This memo tracks a search on AlTlAsP (P3m1). The share of As replaced by Sb is varied until the mean nearest-neighbour distance is 2.5414 Å within 0.0040 Å. All runs use PET-MAD-S 1.6 in UPET. Results can be obtained only for 0, 25, 50, 75 and 100 %.

Start at 100 %. Result: 2.5832 Å. Run one was made at an extreme setting and came out too high. That leaves settings on one side only. 50 % is next, with a result of 2.5418 Å. That meets the target of 2.5414 Å within the tolerance. No further runs are needed.